To find a band gap of 3.24 eV, within 0.20 eV, among 10 crystals of space group Cmcm, we evaluate the candidates one at a time with optB88-vdW in SIESTA. Earlier calculations give the mean nearest-neighbour distance of each candidate, as the table below lists.

```
candidate,mean nearest-neighbour distance (Å)
LiTaO3,1.91
MgCdHF3,1.91
SrZnSO,2.26
InSb,3.02
Na2AuSb,2.93
MgHgHF3,1.85
Pt,2.76
CaSO4,1.65
MoB,2.10
Ti3N2O3,1.97
```

Among crystals of space group Cmcm, a larger mean nearest-neighbour distance mostly goes with a smaller band gap, as earlier results show. The search uses this to pick candidates.

1. First in line is Ti3N2O3, with a calculated band gap of 1.51 eV.
2. The result falls short of the target. We turn to a crystal with a smaller mean nearest-neighbour distance, CaSO4 with 1.65 Å, and obtain 5.73 eV.
3. The last two results, joined by a straight line, reach the target at a mean nearest-neighbour distance of about 1.84 Å. Next comes MgHgHF3, the closest left at 1.85 Å, which gives 3.12 eV.

At 3.12 eV, MgHgHF3 lies close enough to 3.24 eV, and three runs complete the search.